**Finding the biaxial strain in the (001) plane that gives SrTa2Bi2O9 (I4/mmm) a target effective hole mass**

The target is an effective hole mass of 1.71 mₑ for SrTa2Bi2O9 (I4/mmm), with a tolerance of 0.01 mₑ, and the setting to be varied is the biaxial strain in the (001) plane. The calculations are done with r2SCAN in VASP. Only the settings -3, -2, -1 and 0 % are available for the runs.

The first calculation, at 0 %, gives 1.62 mₑ.

The search began at one of the two extreme settings, and the value obtained there was too low. This leaves only the settings on a single side as options, and −1 % was run next. It gave 1.67 mₑ.

By a linear estimate from the two most recent runs, the target lies at about −1.8 %. The calculation at the nearest available setting, −2 %, gives 1.71 mₑ.

This is close enough to the target to end the search, which took three runs in total.